This exercise finds the strain along [100] under uniaxial stress giving Ba2TiSnO6 (P4/mmm) a minimum direct gap of 1.92 eV, within 0.01 eV. All runs are PBE calculations in ABINIT 10.8.3. The calculations can be set up for the following settings and no others: 0, +1, +2 and +3 %.

At +2 %, the first calculation yields 1.85 eV. The result falls short of the target. A second run at 0 % is needed to see the trend, and it yields 1.92 eV. The value is close enough to the target, so the search ends after two runs.